## Selecting from crystals that contain ruthenium by their Debye temperatures

Among 9 crystals that contain ruthenium, we look for one whose Debye temperature comes to 417.19 K, allowing 5.00 K. The Debye temperature is obtained with SevenNet-l3i5 in SevenNet 0.13.0, candidate by candidate. Values of the volume per atom, known from earlier calculations, are available for all candidates and are gathered below.

| candidate | volume per atom (Å³) |
|---|---|
| PtRhRu2 (I4/mmm) | 14.46 |
| NiPtRu2Si8 (R3m) | 14.82 |
| AlCuIrRu (P4mm) | 13.54 |
| IrRu5 (R32) | 14.04 |
| Al6NiRh3IrRu (Fmmm) | 13.37 |
| TiNbRu2 (P4/mmm) | 15.35 |
| IrRu11 (Pmm2) | 13.99 |
| RuBiO3 (R3c) | 12.80 |
| La3Al2RuO9 (P4/mmm) | 11.67 |

In the search that follows, one guide is the trend seen earlier for crystals that contain ruthenium: where the volume per atom is larger, the Debye temperature is mostly lower. The first candidate is NiPtRu2Si8, whose Debye temperature comes out at 235.66 K. Being too low, the value points to a smaller volume per atom. Accordingly, RuBiO3 (12.80 Å³) is calculated next, giving 296.48 K. With the last value too low, La3Al2RuO9 is taken next, as its volume per atom (11.67 Å³) is smaller. The calculation yields 460.70 K. No further candidate remains whose volume per atom lies between 11.67 Å³ and 12.80 Å³, the range in which the results so far and the rule of the search locate a crystal with 417.19 K. The best approach to it was made by La3Al2RuO9, at 460.70 K, and the search is concluded.